Which of the 10 crystals that contain magnesium reaches a bulk modulus of 55.5 GPa, within 5.0 GPa? The candidates are calculated in turn with PBE, using Quantum ESPRESSO 7.5. Earlier calculations give the mean nearest-neighbour distance for each candidate, as shown below.

```
candidate         structure  mean nearest-neighbour distance (Å)
MgB2                 P6/mmm                                2.014
Mg3ZnO4              P4/mmm                                2.126
MgMnSeS                Pmm2                                2.476
MgZnO2               P4/mmm                                2.144
MgGeO3                  R32                                1.953
MgBe7                 P-6m2                                2.275
MgTlH3     cubic perovskite                                2.186
MgSiN2                 P3m1                                1.794
RbMgScN2              P-4m2                                2.343
Mg4SiSnO8             F-43m                                1.888
```

In earlier results for crystals that contain magnesium, the mean nearest-neighbour distance and the bulk modulus mostly move in opposite directions: a larger mean nearest-neighbour distance goes with a lower bulk modulus. This is used to select the next candidate. Starting with Mg3ZnO4, the bulk modulus is found to be 153.5 GPa. The result exceeds the target. The next candidate therefore has a larger mean nearest-neighbour distance: MgMnSeS (2.476 Å), which gives 52.3 GPa. With this value the target of 55.5 GPa is met within the tolerance, and this crystal is taken as the one sought.